Here 12 point defects in crystals that contain silicon are screened for a maximum gap near the Fermi level of 0.96 eV, with a tolerance of 0.09 eV, by calculating one candidate after the other with PBE+D3(BJ) in VASP.

From earlier calculations, the distance to the site's neighbours of each candidate is already known:

| candidate | crystal structure | defect | mean distance to neighbours (Å) |
|---|---|---|---|
| SiSe2 | Ibam | 25% Cl | 2.661 |
| Si5SnC6 | R3 | 10% In | 2.156 |
| MgAl2SiO6 | P-3m1 | Au-doped, cell of 40 atoms | 2.216 |
| SiS2 | Ibam | O-doped, cell of 36 atoms | 1.681 |
| GeSiC2 | P-6m2 | As-doped, cell of 36 atoms | 2.281 |
| SiPCl | Cc | Te-doped, cell of 30 atoms | 2.490 |
| SiO2 | I4/mcm | Ge-doped, cell of 24 atoms | 1.797 |
| ZnSiN2 | R3m | Bi-doped, cell of 28 atoms | 2.258 |
| Hg2SiO4 | Fddd | Ga-doped, cell of 28 atoms | 1.866 |
| SiSeS | P3m1 | Sb-doped, cell of 27 atoms | 2.606 |
| ZnAl2SiO6 | P-3m1 | Ga-doped, cell of 40 atoms | 2.037 |
| Si3N4 | P6_3/m | 6.25% C | 1.812 |

Earlier results for point defects in crystals that contain silicon show that those with a larger distance to the site's neighbours mostly have a smaller maximum gap near the Fermi level, which helps guide the choice of the next candidate.

For the first candidate, Au-doped MgAl2SiO6, the calculated maximum gap near the Fermi level is 1.10 eV. That is too high, so the next candidate should have a distance to the site's neighbours that is larger: As-doped GeSiC2, with 2.281 Å. It gives 1.00 eV. This is the crystal we were looking for, so the search stops here.